Which of 11 crystals of 5 elements has a band gap of 4.84 eV, within 0.20 eV? We calculate the band gap with r2SCAN in GPAW, one candidate at a time. The table lists the mean atomic mass of each candidate, which we already know.

```
candidate,structure,mean atomic mass (u)
ZnAg2HgAs2S6,P1,68.7
Ba4ZrTiSn2O12,I4/mmm,55.9
Ta6NbSbN8O8,P1,64.2
SrNbTlWO6,F-43m,66.5
Sc4HfSi2GeO14,Cm,32.3
AlInCuAuTe4,I-4,114.1
ZnBeCd3Te4Se,C222,100.1
RbKInAgCl6,F-43m,56.0
GaCuHg2Se3S,Cc,100.4
Ti2Ta2NbVSi12,C2,52.1
RbZn2BBr2O3,R32,48.3
```

Earlier results on crystals of 5 elements point to a trend: where the mean atomic mass is higher, the band gap is mostly smaller. This trend guides the choice.

We begin the search with Ba4ZrTiSn2O12 and obtain 2.83 eV. The result falls short, so we pick Sc4HfSi2GeO14, whose mean atomic mass is lower at 32.3 u. We obtain 4.95 eV. The result lies within the tolerance of the target, which makes this the crystal we seek.